We determine the pressure at which AlInAsP (Pmm2) attains a lattice parameter a of 3.9641 Å to within 0.0050 Å, using PET-OMAD-S in UPET 0.3.1. Runs can be carried out only at 0, 1.5, 3 and 6 GPa, with no intermediate settings.

We start at 0 GPa and obtain 4.0615 Å.

The value obtained so far is too high. It is known that pressure usually shortens the lattice parameters, so the search moves to 1.5 GPa and obtains 4.0335 Å.

The last two results, joined by a straight line, meet the target at roughly 5.2 GPa. At 6 GPa, the nearest setting, the calculation yields 3.9625 Å.

The result is close enough to the target of 3.9641 Å, so no further runs are needed.